A crystal with a given density among crystals that contain lithium

Among 10 crystals that contain lithium, one with a density of 4.656 g/cm³ (tolerance 0.200 g/cm³) is sought. Each candidate is calculated in turn with PET-OMat-S in UPET 0.3.1.

Known mean atomic mass of each candidate:

```
candidate,structure,mean atomic mass (u)
NaLiNb2Se6,Amm2,69.0
Li2CdSiGe2,R3m,49.9
Li2TiCoAs2,P-4m2,45.1
Li2FeCl4,Cmmm,30.2
LiMn2NiSb2,R3m,69.8
Ca2LiAg3,P-3m1,68.5
LiCdBi,P4/nmm,109.4
Li2TaOsO6,R3,48.1
Li2NbBiS6,R-3,50.8
K2LiAs,Cmcm,40.0
```

Among crystals that contain lithium, a higher mean atomic mass has mostly gone with a higher density in earlier results, and the choice follows this.

First: Li2NbBiS6, giving 3.920 g/cm³.

Too low, hence Ca2LiAg3, with mean atomic mass 68.5 u, which is higher. It gives 4.826 g/cm³.

This matches 4.656 g/cm³ within the tolerance, so this crystal is the one looked for.